Search over pressure for a target density in Al4GeC2 (R3m)

Which pressure gives Al4GeC2 (R3m) a density of 3.74 g/cm³, within 0.02 g/cm³? Runs with LDA in Quantum ESPRESSO 7.5 are used to find it. Runs are available only at 0, 4, 8, 12 and 16 GPa.

At 0 GPa, the first run gives 3.46 g/cm³. The last result was too low. The next setting was chosen on the side indicated by a known effect. That effect is that pressure raises the density. With 8 GPa, the value is 3.75 g/cm³.

The target of 3.74 g/cm³ is reached within the tolerance. The search ends here after two runs. An exact value of 3.74 g/cm³ would lie at about 7.72 GPa, by interpolation between the runs.